**Which biaxial strain in the (0001) plane gives Sb2Te2Se (R3m) the mean nearest-neighbour distance we want?**

For Sb2Te2Se (R3m), which biaxial strain in the (0001) plane gives a mean nearest-neighbour distance of 2.961 Å, within 0.002 Å? I find out by running PBE+D4 calculations in CP2K. You can choose among -1.6, -0.8, 0, +0.8 and +1.6 %, since these are the settings at which runs can be done.

Starting at 0 %, I obtain 2.970 Å. The value so far is too high. Since stretching a crystal usually moves its atoms apart, I know which side to search on, and I try -1.6 % next. It gives 2.955 Å. By a straight line through the two most recent points, the target lies at about -0.96 %. At -0.8 %, the closest setting I can use, I get 2.962 Å. The result lies within the tolerance, so I am done after three runs.

All runs from this section appear in the table below, in the same order as I made them.

| strain (%) | mean nearest-neighbour distance (Å) |
|---|---|
| 0 | 2.970 |
| -1.6 | 2.955 |
| -0.8 | 2.962 |